For NbFeSb (half-Heusler), I'm looking for the pressure that gives a linear thermal expansion coefficient at 300 K of 6.0 ×10⁻⁶/K ± 0.1 ×10⁻⁶/K, using PBEsol in VASP 6.6.1. The runs are limited to the following settings: 0, 3, 6 and 12 GPa.

First run at 6 GPa: 5.6 ×10⁻⁶/K. The value is below the target, but one run says nothing about the slope. A second run at 12 GPa gives 4.9 ×10⁻⁶/K. Drawing a straight line through the last two results puts the target near 2.6 GPa. I ran the nearest setting, 3 GPa, and got 6.0 ×10⁻⁶/K. Good enough. The search ends here, after three runs in total.